This search looks for the share of Ni replaced by Pd at which the lattice parameter a of In2Ni4CuAg (Pm) comes to 5.5307 Å, within 0.0100 Å, using PBEsol in SIESTA 5.4.2. We can run calculations only at 0, 37.5, 62.5, 75 and 100 %.

The first run, at 0 %, gives 5.3436 Å. An extreme setting gives the first value, and that value is too low. The search therefore continues on the one remaining side with 37.5 %, which returns 5.4643 Å. A straight line through the two latest results meets the target near 58 %, so the next run uses 62.5 % and returns 5.5260 Å. The result matches the target of 5.5307 Å within the tolerance, and the search stops after three runs.